At which pressure does the lattice parameter c of VB2 (P6/mmm) reach 2.91 Å, within 0.01 Å? This is answered with LDA calculations in SIESTA. Calculations can be carried out only at the following settings: 0, 5, 10 and 15 GPa.

A first run at 0 GPa yields 2.97 Å. At this stage the value is too high. Given that pressure usually shortens the lattice parameters, 10 GPa is the setting to try next, and it gives 2.93 Å. From a linear estimate through the last two runs, the target lies near 15.0 GPa. The run at 15 GPa, the closest available, gives 2.91 Å. The search is complete, since this value is within the tolerance.